The task is to pick out, from 12 crystals of space group R-3, one with a longitudinal speed of sound of 9.38 km/s within 0.20 km/s. The candidates are calculated singly with SevenNet-0 in SevenNet.

Here is the mean nearest-neighbour distance of every candidate, as found in earlier calculations.

```
candidate  mean nearest-neighbour distance (Å)
La2ZrPbO6                               2.2250
AlIn3O6                                 2.0517
MnCoO3                                  1.9444
MgSiO3                                  1.8272
YAlO3                                   1.9885
ScAl3O6                                 1.9022
Ta6Nb                                   2.8673
Ga2O3                                   1.9352
Al2O3                                   1.8591
SnPb6Te7                                3.2527
TaPb2BiO6                               2.1716
SiSnPb2O6                               2.0293
```

For crystals of space group R-3, past results suggest that a lower longitudinal speed of sound usually comes with a larger mean nearest-neighbour distance. We pick candidates with that in mind. Our first calculation, for YAlO3, gives 7.34 km/s. Since we fell short, the next candidate is MgSiO3, whose mean nearest-neighbour distance is smaller at 1.8272 Å. It comes out at 9.45 km/s. With that, we have found the crystal we wanted, and no further candidates need checking.